The following question is considered: at which pressure is a density of 6.02 g/cm³ obtained for SnSiO4 (P2_1/c), within 0.01 g/cm³? It is answered by calculations with PBEsol in VASP. The settings open to calculation are restricted to 0, 2, 4 and 8 GPa.

The search is begun at 0 GPa, where 5.92 g/cm³ is obtained.

Because the current result is too low and pressure raises the density, the search proceeds to 2 GPa. The value found there is 5.98 g/cm³.

A linear estimate from the last two runs places the target at about 3.3 GPa. The run is therefore made at 4 GPa, the nearest available setting, and yields 6.03 g/cm³.

This value lies within the tolerance of the target, so the search is concluded after three runs.